## A wanted elastic constant C11 and where to find it among crystals of space group P-3m1 that contain silicon

Among 11 crystals of space group P-3m1 that contain silicon, we look for one whose elastic constant C11 equals 111.7 GPa to within 5.0 GPa. The elastic constant C11 is calculated with SevenNet-0 in SevenNet, one candidate after another. The following table summarises the formation energy for all candidates, as obtained in earlier calculations.

```
candidate   formation energy (eV/atom)
Co2IrSi6                         −0.47
Ni2IrSi6                         −0.42
Co2PdSi6                         −0.42
FeNi3Si2                         −0.46
ZnPtSi2                          −0.28
HfTiIn2Si2                       −0.01
MgCu2SiO4                        −1.38
HfNbIn2Si2                        0.10
Co2RuSi6                         −0.44
Ni3RuSi2                         −0.51
HfTaIn2Si2                        0.16
```

For crystals of space group P-3m1 that contain silicon, earlier results suggest that the formation energy and the elastic constant C11 tend to move in opposite directions: a higher formation energy mostly comes with a lower elastic constant C11. This helps us choose among the candidates.

The first candidate is Co2PdSi6, and the calculation gives an elastic constant C11 of 175.4 GPa.

As the last result is too high, we pick HfTiIn2Si2, whose formation energy of −0.01 eV/atom is higher, and find 127.5 GPa.

Since the result is too high, HfNbIn2Si2 comes next. Its formation energy of 0.10 eV/atom is higher. The calculation gives 134.5 GPa.

The rule of thumb fails for HfNbIn2Si2, whose result lies further from the target, and this reminds us that the formation energy is not the only influence. We carry on with the search. As the last result is too high, we pick HfTaIn2Si2, whose formation energy of 0.16 eV/atom is higher, and find 111.5 GPa.

This crystal thus meets the target of 111.7 GPa within the tolerance, and the search is complete after four runs.